Finding the biaxial strain in the (001) plane that gives NiPt3Si3Ge (Pm) a chosen in-plane stress

This section records a search for the biaxial strain in the (001) plane at which the in-plane stress of NiPt3Si3Ge (Pm) equals 1.75 GPa to within 0.40 GPa. All runs used PBE in VASP 6.6.1. My runs can be set up at -1.6, -0.8, +0.8 and +1.6 % and nowhere else.

My first run was at -0.8 %, and the result is -1.89 GPa. The current value is too low. From physics, more stretching needs more tensile stress. The next setting is therefore +1.6 %, and there the value is 3.50 GPa. Drawing a straight line through the last two points puts the target at about +0.82 %. At +0.8 %, the closest available setting, the result is 1.81 GPa. With this result the search is finished, after three runs in total.